**Matching a desired minimum optical phonon frequency within crystals of two elements**

To find which of 13 crystals of two elements has a minimum optical phonon frequency of 313.9 cm⁻¹ within 10.0 cm⁻¹, calculations with PET-MAD-S 1.6+D3(BJ) in UPET 0.3.1 were carried out candidate by candidate.

The following table gives the volume per atom of the candidates, taken from earlier calculations.

```json
[
  {"candidate": "PtO (P4_2/mmc)", "volume per atom (Å³)": 12.616},
  {"candidate": "OsSi (P2_13)", "volume per atom (Å³)": 13.194},
  {"candidate": "SiC (wurtzite)", "volume per atom (Å³)": 10.259},
  {"candidate": "Al2O3 (R-3c)", "volume per atom (Å³)": 8.439},
  {"candidate": "InTe (P6_3/mmc)", "volume per atom (Å³)": 35.422},
  {"candidate": "GaS (R3m)", "volume per atom (Å³)": 21.347},
  {"candidate": "RbN3 (P4/mmm)", "volume per atom (Å³)": 19.131},
  {"candidate": "SiC (P6_3mc)", "volume per atom (Å³)": 10.246},
  {"candidate": "K2Se (antifluorite)", "volume per atom (Å³)": 36.493},
  {"candidate": "Ti3Ga (P6_3/mmc)", "volume per atom (Å³)": 15.897},
  {"candidate": "BaC2 (C2/m)", "volume per atom (Å³)": 23.196},
  {"candidate": "SiO2 (I4/mcm)", "volume per atom (Å³)": 12.268},
  {"candidate": "AlH3 (R-3c)", "volume per atom (Å³)": 8.207}
]
```

Among crystals of two elements, a larger volume per atom has been found in earlier results to go mostly with a lower minimum optical phonon frequency, and the choice of candidates was guided accordingly. The first candidate is RbN3, whose minimum optical phonon frequency was calculated as 109.1 cm⁻¹. This result is too low, so a candidate with a smaller volume per atom was taken next: Al2O3, with a volume per atom of 8.439 Å³. It gave 308.3 cm⁻¹. The search was accordingly concluded, this crystal being the one that was looked for.